Using SevenNet-l3i5 in SevenNet 0.13.0, we look for the thickness of a film with (11-20) faces at which the mean nearest-neighbour distance of MgBeSe2 (P3m1) equals 2.3025 Å to within 0.0010 Å. Only the settings 5.8, 7.8, 9.7 and 11.6 Å can be computed, and the search is restricted to these values.

The search begins at 5.8 Å, with a result of 2.2832 Å.

Because the first run already sat at the end of the range and came out too low, every remaining setting lies on one side of it. We therefore continued with 9.7 Å and obtained 2.2981 Å.

The result moved toward the target without reaching it. Going further, to 11.6 Å, gives 2.3025 Å.

That is close enough to the target of 2.3025 Å, and the search stops after three runs.